Calculations with PBEsol in VASP are used to find the pressure at which Mg3ZnO4 (P4/mmm) has a lattice parameter c of 8.37 Å, to within 0.01 Å. No settings other than 0, 5, 10 and 20 GPa were considered in the runs.

At 0 GPa, the first run yields 8.45 Å. It is known that pressure usually shortens the lattice parameters. As the current value is too high, 10 GPa is run next and gives 8.30 Å.

Linear estimation from the last two results gives about 5.3 GPa. At 5 GPa, the nearest setting available, 8.37 Å is obtained. This is within the tolerance, and the search is ended.